The question is which of 9 crystals that contain sulfur has an effective electron mass of 0.176 mₑ, within 0.010 mₑ. We calculate the effective electron mass one candidate at a time with mBEEF in VASP. From earlier calculations, the candidates have the following values of band gap:

| candidate | structure | band gap (eV) |
|---|---|---|
| ZnAlSbS | R3m | 0.53 |
| Cs8TeSeS2 | C2/m | 2.32 |
| MgCu2SiS4 | I-42m | 2.36 |
| AlAuS2 | P6_3/mmc | 2.18 |
| LiGaSnS4 | I-4 | 2.82 |
| Sr2MgS3 | P-3m1 | 3.32 |
| GaAg2BS4 | I-4 | 2.19 |
| HfSnS4 | I-4 | 1.95 |
| CdS | wurtzite | 1.89 |

Earlier work on crystals that contain sulfur gives a useful rule of thumb: larger band gap, mostly larger effective electron mass. That is what steers the next pick.

Our first run is on Sr2MgS3, which gives 0.467 mₑ.

The result is above target, so a smaller band gap is called for. CdS has 1.89 eV and comes out at 0.180 mₑ.

This is the crystal we were looking for, so the search stops after two runs.